# Adjusting biaxial strain in the (001) plane to set the density of CoPd3Si3Ge (Pm)

Calculations with PET-MAD-S 1.6 in UPET were used to find the biaxial strain in the (001) plane at which the density of CoPd3Si3Ge (Pm) came to 7.64 g/cm³, to within 0.01 g/cm³. Runs were available for -1, 0, +1 and +2 %, and only for these.

The run at 0 % came first and yielded 7.80 g/cm³.

It is known that stretching a crystal usually lowers its density. With the value too high, +2 % was chosen next and gave 7.64 g/cm³.

With this the target of 7.64 g/cm³ was met within the tolerance, and the search stopped.